The question is which of 11 crystals of 5 elements has a band gap of 0.856 eV, within 0.100 eV. The band gap is calculated with PBE in Quantum ESPRESSO 7.5, one candidate at a time.

Values of the formation energy from earlier calculations are available for all candidates and are given in the table.

| candidate | formation energy (eV/atom) |
|---|---|
| HfTa2NbAl2Co6 (P3m1) | −0.3389 |
| Zn2Hg2Te2SeS (Pm) | −0.3097 |
| NaLiMgMn3O8 (R3m) | −1.9389 |
| Cd2Ge2Te2SeS (Pmm2) | −0.2669 |
| Cd5Hg3Te6SeS (P1) | −0.3544 |
| Al2Ga3Sb2As2P (Cm) | −0.2947 |
| Cs3KAg2BiSb (Pm) | −0.3674 |
| LaYScSbO6 (R3) | −2.8000 |
| SrLiLaHf3O9 (P3m1) | −3.2458 |
| Co4NiPdGe2O8 (C2/m) | −0.9105 |
| Ba6Na2BiSbO12 (R-3) | −2.1573 |

Among crystals of 5 elements, a higher formation energy has in earlier results mostly gone with a smaller band gap, which served as a guide in choosing the next candidate.

A calculation for SrLiLaHf3O9, the first candidate, yields 3.572 eV. Too high a value calls for a higher formation energy, so Cs3KAg2BiSb, with −0.3674 eV/atom, follows and gives 0.888 eV. Its result meets the target of 0.856 eV within the tolerance, which identifies it as the crystal sought.